# Setting the volume per atom of Tl3AsSe3 (R3m) by varying the strain along [1-100] under uniaxial stress

The target is a volume per atom of 28.004 Å³ for Tl3AsSe3 (R3m), with a tolerance of 0.010 Å³. The setting to be varied is the strain along [1-100] under uniaxial stress. All runs use PET-OMAD-S in UPET. Calculations are available only at the following settings: 0, +0.75, +1.5 and +2.25 %.

The search starts at 0 %, which gives 27.798 Å³. So far the result is too low. It is known that stretching a crystal usually gives it more volume. The search therefore moves to +0.75 %. The value there is 27.866 Å³. On a linear estimate, the target lies at about +2.27 %. The nearest setting we can use is +2.25 %. There the value is 28.004 Å³. The result is close enough to 28.004 Å³. The search is complete after three runs.